Tuning the density of Cd4Te2SeS (P3m1) by strain along [0001] under uniaxial stress

The question here is the strain along [0001] under uniaxial stress at which the density of Cd4Te2SeS (P3m1) comes to 5.679 g/cm³, within 0.004 g/cm³. It is answered by calculations with PBEsol in GPAW. Calculations can be done at -2, -1, 0, +1 and +2 % and at no other setting.

The search begins at 0 %, with a result of 5.659 g/cm³.
It is known that stretching a crystal usually lowers its density. With the current value too low, the search continues at -2 %, which yields 5.700 g/cm³.
The last two runs, joined by a straight line, point to about -1.0 %. At -1 %, the nearest setting available, the result is 5.680 g/cm³.
This agrees with 5.679 g/cm³ to within the tolerance, and the search is complete.